Among 9 sheets that contain oxygen, we look for one with an electron affinity of 5.841 eV within 0.090 eV, calculating the electron affinity with PBE in VASP 6.6.1 for one candidate at a time.

Earlier calculations give the mean nearest-neighbour distance of each candidate, as the following table lists.

```
candidate  mean nearest-neighbour distance (Å)
Hg2MoO4                                 1.9200
Sb2Te2O                                 2.5011
Be2SnSe6O                               2.2334
NiSnO2                                  1.9750
CuAuO4F2                                1.6329
CuAuBr2O4                               1.7741
IO3                                     1.8730
ZnSn2O3                                 2.1089
Bi4Se3O3                                2.5140
```

Earlier results establish a rule that holds for sheets that contain oxygen: as the mean nearest-neighbour distance rises, the electron affinity mostly falls. This rule steers the search.

Our first calculation, for Hg2MoO4, gives an electron affinity of 4.694 eV. We continue with CuAuO4F2, whose mean nearest-neighbour distance is smaller at 1.6329 Å, because the last result is too low. This yields 5.909 eV. With this value within the tolerance, the search has found its crystal after two runs.